Which of 11 crystals of space group P-4m2 has a Debye temperature of 203.1 K within 10.0 K? The Debye temperature is calculated with MACE-MPA-0 in MACE, one candidate at a time. The table gives the known mean atomic mass of each candidate.

| candidate | mean atomic mass (u) |
|---|---|
| MnFeCo2Ni4 | 57.93 |
| Mg2Fe3Co3C2 | 41.70 |
| AlIn2BSb4 | 94.31 |
| Ga2SbAs | 84.03 |
| Al2SbAs | 62.66 |
| In2SbAs | 106.58 |
| Nb2Co2SiGe | 67.40 |
| MgZnO2 | 30.42 |
| AlIn2AuSb4 | 117.58 |
| SiGeSn2 | 84.53 |
| Zn3CdO4 | 46.57 |

The choice uses the trend found earlier for crystals of space group P-4m2: a higher mean atomic mass mostly comes with a lower Debye temperature. First, Zn3CdO4 is calculated, giving 334.7 K. Since the result is too high, we turn to a higher mean atomic mass and take Nb2Co2SiGe (67.40 u). It gives 449.3 K. The result for Nb2Co2SiGe runs against the rule of thumb and lies further from the target, so more than the mean atomic mass matters. We continue. Being too high, the result calls for a higher mean atomic mass. AlIn2AuSb4, with 117.58 u, gives 159.0 K. Linearly, the last two results point to a mean atomic mass of about 109.96 u. Among the remaining candidates, In2SbAs (106.58 u) is closest. It gives 192.4 K. From the last two results, a straight line suggests a mean atomic mass of about 103.06 u. AlIn2BSb4, with 94.31 u, is nearest among the rest and gives 201.9 K. This is the crystal sought, and the search ends.